**Search over pressure for a chosen lattice parameter c of V3GeSnC3 (Pmm2)**

The question for this entry: at which pressure does the lattice parameter c of V3GeSnC3 (Pmm2) reach 5.0665 Å, within 0.0020 Å? We answer it with PBEsol calculations in VASP 6.6.1. Only 0, 2, 4 and 6 GPa are available as settings for a run.

Starting point: 0 GPa, which gives 5.0981 Å.

The value so far is too high. Since pressure usually shortens the lattice parameters, the next setting to try is 4 GPa, which gives 5.0662 Å.

This is close enough to the target of 5.0665 Å, and the search stops after two runs.